This search looks for the pressure at which the mean nearest-neighbour distance of TiTaRu2 (P4/mmm) equals 2.660 Å, with a tolerance of 0.001 Å. The calculations are done with PBEsol in VASP. The accessible settings are limited to 0, 2, 4 and 8 GPa.

Run one is made at 4 GPa and gives 2.645 Å. It is established that pressure usually brings the atoms closer together. With the value so far too low, the search continues at 0 GPa. The result is 2.660 Å. With the target at 2.660 Å, the result falls within the tolerance. The search therefore stops.